At which biaxial strain in the (100) plane does Fe2PdPt (P4/mmm) attain a density of 12.542 g/cm³, to within 0.020 g/cm³? This was determined from MACE-MPA-0 calculations performed with MACE. Calculations are available only at the following settings: -3, -2, -1 and 0 %.

The first setting, 0 %, gives a value of 12.205 g/cm³. Because stretching a crystal usually lowers its density, a value that is too low indicates on which side the target lies. The next run was therefore made at −1 % and yielded 12.312 g/cm³. From a linear estimate based on the last two runs, the target should be reached near −3.1 %. The run at −3 %, the nearest available setting, gives 12.543 g/cm³. The result is within the tolerance, so no further runs were required.